The aim is to find the pressure at which WMo3Te8 (Imm2) has a lattice parameter a of 3.5242 Å, to within 0.0040 Å. The runs use r2SCAN+rVV10 in VASP. We can only run the calculations at 0, 1.5, 3, 4.5 and 6 GPa.

Run one is at 0 GPa. It gives 3.5465 Å. The value so far is too high. Since pressure usually shortens the lattice parameters, we move to 3 GPa, which gives 3.5007 Å.

A straight line through the last two runs reaches the target at about 1.5 GPa. The nearest available setting is 1.5 GPa, which gives 3.5223 Å. The result matches the target within the tolerance, so we stop here.